Take GaInP2 (P3m1). We change its biaxial strain in the (0001) plane until the minimum direct gap is 0.749 eV, within 0.040 eV. The calculations are GLLB-SC, done in GPAW. The geometries were fixed in advance. They had been relaxed with HSE06. Nothing between the listed points is computed. The available settings are -3, -1.5, 0, +1.5 and +3 %.

At −1.5 %, the first run gives 1.341 eV. The result is too high. We need a second point to see the trend. At 0 % we get 1.157 eV.

A linear estimate from the last two points puts the target near +3.3 %. We run at +3 %, the closest available setting. That gives 0.756 eV. That is close enough to the target. The search took three runs.